For K2Na2I2O (I4/mmm), I searched for the share of I replaced by Cl that gives a lattice parameter c of 15.590 Å, within 0.090 Å. The runs used r2SCAN in the unnamed plane-wave code. The runs are limited to 0, 25, 50, 75 and 100 %.

At 25 %, the first result is 15.157 Å. That is too low. One run doesn't show which way to go, so I made a second one at 50 %. It gives 14.681 Å. A straight line through the last two runs reaches the target at about 2 %. The nearest available setting is 0 %, which gives 15.585 Å. That is close enough to the target of 15.590 Å, and I stopped there.